Determination of the strain along [100] under uniaxial stress that yields a prescribed uniaxial stress in TiV3Co4Si4 (Pm)

The strain along [100] under uniaxial stress at which the uniaxial stress of TiV3Co4Si4 (Pm) reaches -1.9 GPa, within 0.4 GPa, is sought here by calculations with PBEsol in VASP. The settings considered here are restricted to -1.6, -0.8, +0.8 and +1.6 %.

The first run, at +1.6 %, yields 4.0 GPa. It is known that more stretching needs more tensile stress. With the current value too high, the calculation was therefore repeated at -0.8 %, which yielded -2.1 GPa.

With this value, the target of -1.9 GPa is met within the tolerance, so the search was ended after two runs. Interpolated between the calculated points, exactly -1.9 GPa would be obtained at approximately -0.721 %.